### Biaxial strain in the (0001) plane as a means of setting the phonon-limited electron mobility at 300 K normal to the strained plane of NaRhO2 (R-3m)

The aim is to determine the biaxial strain in the (0001) plane for which NaRhO2 (R-3m) attains a phonon-limited electron mobility at 300 K normal to the strained plane of 28.97 cm²/(V s), within a tolerance of 0.60 cm²/(V s). The calculations are carried out in Quantum ESPRESSO with PBEsol. For the mobility, the bands were fitted to HSE06 in VASP, and the electron–phonon couplings come from a GGA in Quantum ESPRESSO. Calculations are available only at the following settings: 0, +1, +2 and +3 %.

At +3 %, the initial calculation yields 26.33 cm²/(V s). At the extreme setting used first, the value was too low. This leaves only the settings on one side to be tried. The run at +2 % gives 27.85 cm²/(V s). The straight line defined by the last two runs meets the target at approximately +1.3 %. The next run is therefore made at +1 %, the nearest available setting, giving 30.72 cm²/(V s). Although the target of 28.97 cm²/(V s) lies between the results for +1 % and +2 %, two adjacent settings, neither result is within the tolerance, and no further setting remains. Of the two, +2 % is closer, with 27.85 cm²/(V s). A linear estimate places the target at about +1.6 %.